## Strain along [100] under uniaxial stress and the volume per atom of Al2GaAs2P (Cm)

Target: a volume per atom of 22.229 Å³ for Al2GaAs2P (Cm), within 0.020 Å³. Variable: strain along [100] under uniaxial stress. Method: GFN1-xTB in tblite 0.8.0. Only the following settings are available: 0, +1.2, +2.4 and +3.6 %.

A first calculation at 0 % yields 22.085 Å³.

Because stretching a crystal usually gives it more volume and the current value is too low, the next setting to try is +1.2 %. This yields 22.227 Å³.

The result is close enough to the target 22.229 Å³. No further run is needed.